The aim is the biaxial strain in the (001) plane that brings the band gap of Ga3InO6 (Cm) to 1.525 eV within 0.010 eV. The calculations use PBE+D4 in CP2K 2026.2. The geometries entering these calculations had been relaxed with PBE. Calculations are available only at 0, +0.5, +1 and +1.5 %.

Starting at 0 %, we obtain 1.583 eV.

Because the first run, at the end of the range, produced a value above the target, the search continued on the only side left. The run at +1 % gave 1.459 eV.

A straight line through the two most recent points meets the target near +0.47 %. The run at +0.5 %, the nearest possible setting, yields 1.530 eV.

This result lies within the tolerance, which ends the search after three runs.